Finding the thickness of a film with (0001) faces at which NbMo2 (CdI2 type) reaches a wanted density of states near the Fermi level

For NbMo2 (CdI2 type), we ask which thickness of a film with (0001) faces gives a density of states near the Fermi level of 0.81 states/eV per atom, with a tolerance of 0.02 states/eV per atom, and answer it with PBE runs in Quantum ESPRESSO. Runs can be performed at 5.6, 8.4, 11.2 and 14 Å, but not at any intermediate setting.

Starting at 5.6 Å, we obtain 1.27 states/eV per atom. A value that is too high at an end setting leaves only one direction open. Moving that way, we try 11.2 Å next and find 0.90 states/eV per atom.

The trend is right but the step was too short, so we run at 14 Å and get 0.82 states/eV per atom. This is within the tolerance, so the search ends here after three runs.